**Finding the biaxial strain in the (0001) plane that gives WMoTe2Se2 (P3m1) a desired density**

The question addressed here is at which biaxial strain in the (0001) plane the density of WMoTe2Se2 (P3m1) reaches 7.86 g/cm³, within 0.01 g/cm³, and it is answered by rVV10 calculations in the unnamed plane-wave code. Calculations are available only at 0, +0.75, +1.5 and +2.25 %, so the answer can be given only in terms of these settings.

Starting at 0 %, the first run returns 8.03 g/cm³.
The value obtained so far is too high, and since stretching a crystal usually lowers its density, the next run was placed at +0.75 %, which gave 7.94 g/cm³.
From a straight line through the last two results, the target should be reached at about +1.42 %, and the run at the nearest available setting, +1.5 %, yields 7.86 g/cm³.
This falls within the tolerance around the target of 7.86 g/cm³, so the search closes after three runs.